### ZnS (wurtzite): finding the biaxial strain in the (0001) plane that gives a chosen minimum direct gap

The task is to find the biaxial strain in the (0001) plane that gives ZnS (wurtzite) a minimum direct gap of 3.42 eV, to within 0.01 eV. The minimum direct gap is calculated with HSE06 in VASP. The crystal structures had been relaxed beforehand with a different method, PBEsol. Runs are possible at 0, +1, +2 and +3 % and at no other setting.

The search starts at +3 %, where the value is 3.31 eV. The opening run sat at one end of the range of settings. Its value is too low. This leaves only the settings on one side. The search continues with +1 %, which yields 3.53 eV. By a linear estimate, the target lies at about +2.0 %. The closest setting we can use is +2 %, which gives 3.42 eV. This value is close enough to the target of 3.42 eV. No further run is needed.

The following table gathers the runs just described. Their order is the order of execution.

| strain (%) | minimum direct gap (eV) |
|---|---|
| 3 | 3.31 |
| 1 | 3.53 |
| 2 | 3.42 |